**Among crystals that contain iodine: finding a crystal with a given band gap**

Among 13 crystals that contain iodine, we looked for one with a band gap of 4.4 eV, within 0.2 eV. The band gap was calculated with revPBE in FLEUR, candidate by candidate. We did not relax the structures here. That had been done earlier with PBEsol. For each candidate, the mean atomic mass was known in advance. The table gives it.

```
candidate  structure  mean atomic mass (u)
CsGeI2F       P4/mmm                 95.67
Cu2IN             C2                 67.00
CsGeI2Br      P4/mmm                107.85
SrIF          P4/nmm                 77.84
Rb4ICl3        Pm-3m                 71.89
LiI        rock salt                 66.92
BaSrI2F2        R-3m                 86.12
Na6CdI8        Fm-3m                 84.37
CsGeI2Cl      P4/mmm                 98.96
La2Co2I        P-6m2                104.52
ScI2        fluorite                 99.59
La2Ni2I        P-6m2                104.42
SrCdAsI         Pmm2                100.46
```

The choice followed earlier results for crystals that contain iodine. In these, the band gap was mostly smaller where the mean atomic mass was higher. The search began with Na6CdI8, which gave 2.8 eV. Too low. The next candidate needed a lower mean atomic mass. Rb4ICl3 had 71.89 u and gave 4.8 eV. A straight line through the last two results put the target at a mean atomic mass of about 74.39 u. Of the crystals left, SrIF came nearest, with 77.84 u. It gave 4.5 eV. That result lay within the tolerance. This was the crystal looked for, found after three runs.